The task is to find, among 13 point defects in crystals that contain molybdenum, one whose change in volume per atom is 3.92 %, within 0.20 %. Candidates are calculated one after another with rev-vdW-DF2 in VASP. For each candidate, the distance to the site's neighbours from earlier calculations is listed here.

| candidate | crystal structure | defect | mean distance to neighbours (Å) |
|---|---|---|---|
| TiMoTe3Se | P3m1 | Br-doped, cell of 24 atoms | 2.6358 |
| Mo4Te7Se | P3m1 | As-doped, cell of 36 atoms | 2.5423 |
| MoTeS | Cm | 12.5% Bi | 2.9424 |
| Mo2SeS3 | Imm2 | Fe-doped, cell of 24 atoms | 2.4134 |
| NbMoSe4 | P-6m2 | Ta-doped, cell of 24 atoms | 2.5859 |
| MoTeSe | P-6m2 | 12.5% As, +1% biaxial strain in the (0001) plane | 2.5314 |
| Ti2TaMoSe8 | Pmm2 | Hf-doped, cell of 24 atoms | 2.6381 |
| Mo4TeSe3S4 | Pm | 25% Nb | 2.4851 |
| ReW2MoSe8 | Pmm2 | Cl-doped, cell of 24 atoms | 2.5008 |
| W3MoTe2Se6 | P3m1 | Sb-doped, cell of 36 atoms | 2.8866 |
| WMo3Se7S | P3m1 | Ta-doped, cell of 36 atoms | 2.5193 |
| VMoTe3Se | P3m1 | P-doped, cell of 24 atoms | 2.3949 |
| Mo4Te5Se3 | Pm | 10% P | 2.4376 |

The choice is guided by earlier results for point defects in crystals that contain molybdenum, where a larger distance to the site's neighbours mostly went along with a larger change in volume per atom.

For Cl-doped ReW2MoSe8, the first crystal calculated, the change in volume per atom is −1.27 %. That's too low, so next is a crystal with a larger distance to the site's neighbours: MoTeS with 12.5% Bi, at 2.9424 Å. It gives 3.83 %. The value is within the tolerance, so the search ends with this crystal after two runs.